## Matching a target density of states near the Fermi level within a set of crystals that contain silver

Among 11 crystals that contain silver, we look for one with a density of states near the Fermi level of 0.615 states/eV per atom, within 0.020 states/eV per atom, calculating the density of states near the Fermi level with rev-vdW-DF2 in CP2K 2026.2 for one candidate at a time. Before the calculations reported here, each structure was relaxed with r2SCAN. The mean atomic mass is already known for every candidate and is listed below.

```
candidate   structure  mean atomic mass (u)
TaAg2          P6_422                132.23
Ag2Te            Cmce                114.45
Ag2Mo3           C2/m                100.72
InAg6Sn         Fm-3m                110.09
ScAgGe          P-62m                 75.15
LiAg3Pd2H4       Amm2                 54.74
AgAu2Pt3           C2                181.17
AlAg5           P-62m                 94.39
Ag2Se            Cmce                 98.24
ZrAg           P4/nmm                 99.55
Al7Ag           Fm-3m                 37.09
```

We are guided by earlier results for crystals that contain silver, in which a higher mean atomic mass mostly came with a higher density of states near the Fermi level. Calculating LiAg3Pd2H4 first, we find a density of states near the Fermi level of 0.129 states/eV per atom. The result falls short of the target, which points to a higher mean atomic mass. We therefore take TaAg2 (132.23 u) and obtain 0.622 states/eV per atom. That result lies within the tolerance, which makes this crystal the one sought. The search took two runs in total.